Locating a crystal with a given minimum direct gap among crystals that contain rubidium

The task is to find, among 13 crystals that contain rubidium, a crystal whose minimum direct gap is 9.1 eV to within 0.3 eV. Candidates are computed one by one with HSE06 in the unnamed plane-wave code. Structural relaxation was carried out earlier with PBE and not repeated for these calculations.

As a guide, the following table lists the mean atomic mass of each candidate, which is known beforehand.

```
candidate,structure,mean atomic mass (u)
RbGeIBr2,P4/mmm,89
Cs2RbPb3I9,P-3m1,141
Rb2As3,Fmmm,79
RbAu,CsCl type,141
Rb3Na2Br5,I4/mmm,70
Rb2ZrCl6,Fm-3m,53
Rb2HfCl6,Fm-3m,62
Rb2SiF6,Fm-3m,35
RbTaO3,Amm2,63
Cs3RbPt2Cl12,P-4m2,72
Rb2Cd2I3Cl3,P-4m2,88
Rb2SnF6,P-3m1,45
Rb2TiCl6,Fm-3m,48
```

In earlier results for crystals that contain rubidium, candidates with a higher mean atomic mass have mostly had a smaller minimum direct gap, which points the search in a useful direction.

For the first candidate, RbAu, the calculation gives 2.1 eV. The value is below the target, so we turn to a crystal with a lower mean atomic mass. For Rb2TiCl6, at 48 u, the result is 3.5 eV. That is too low, so next we take a crystal with a lower mean atomic mass: Rb2SiF6, whose mean atomic mass is 35 u. It gives 9.1 eV. That matches 9.1 eV within the tolerance, so this crystal is the one sought, found after three runs.